**The electron affinity across films with (11-20) faces that contain sulfur and the search for a desired value**

Which of 10 films with (11-20) faces that contain sulfur attains an electron affinity of 4.482 eV, within a tolerance of 0.060 eV? Candidates are calculated in turn, at the LDA level in SIESTA.

Earlier calculations give the band gap of each candidate, as listed in the table below.

| candidate | crystal structure | film | band gap (eV) |
|---|---|---|---|
| NaAlSeS(11-20) | R3m | 12.6 Å | 1.897 |
| MgCdS2(11-20) | P3m1 | 4.0 Å | 3.110 |
| Ge2TeS(11-20) | R3m | 6.0 Å | 0.611 |
| Mg4Se3S(11-20) | R3m | 8.2 Å | 2.929 |
| CdHgSeS(11-20) | R3m | 6.4 Å | 1.299 |
| Li2S(11-20) | P6_3/mmc | 3.9 Å | 3.024 |
| MgZnSeS(11-20) | P3m1 | 16.1 Å | 2.363 |
| CaPbTeS(11-20) | – | 9 Å, S at the surface | 1.446 |
| Zn2SeS(11-20) | P3m1 | 7.8 Å | 2.642 |
| In2SiS(11-20) | R3m | 8.5 Å | 0.393 |

Among films with (11-20) faces that contain sulfur, a larger band gap has generally gone together with a smaller electron affinity in earlier results. The search makes use of this.

Starting with Mg4Se3S(11-20), one obtains an electron affinity of 3.495 eV.

As the result falls short of the target, the next candidate should have a smaller band gap. CaPbTeS(11-20), with 1.446 eV, yields 3.217 eV.

The calculation for CaPbTeS(11-20) runs counter to the rule of thumb and takes the result further from the target. Clearly, the band gap is not the whole story, and the search continues. Being too low, the result points towards a smaller band gap. The choice falls on In2SiS(11-20) (0.393 eV), which gives 4.506 eV.

As the value lies within the tolerance of the target, this crystal is the one sought, found after three runs.